For YInN2 (C2/m) we ask which strain along [100] under uniaxial stress gives a minimum direct gap of 0.611 eV within 0.009 eV. The answer comes from a series of PBEsol calculations carried out in VASP. Keep in mind that runs are possible only at -2, -1, 0, +1 and +2 %.

The first run, at −2 %, gives 0.672 eV. With the first run at one end of the range giving too high a value, the search can only continue toward the other end. The next step is −1 %, which yields 0.665 eV. We keep going the same way, to 0 %, and obtain 0.630 eV. A straight line through the last two runs reaches the target at about +0.5 %. The nearest setting available is +1 %, and it gives 0.585 eV. Neither 0 % nor +1 % comes within the tolerance, although the target of 0.611 eV lies between their results. The closest is 0 %, with 0.630 eV. A straight line between the two results reaches 0.611 eV at about +0.4 %.